Which pressure gives KHf2InO6 (P4/mmm) a volume per atom of 13.353 Å³, within 0.030 Å³, is determined here by calculations with PET-MAD-S 1.6 in UPET. Runs could be performed at 0, 2.5, 5 and 7.5 GPa and at no other settings.

A first calculation at 0 GPa gives 13.553 Å³.

The value so far was too high. Since pressure lowers the volume per atom, the next run moved to 2.5 GPa, which gave 13.357 Å³. That result is within the tolerance, and no further runs were needed.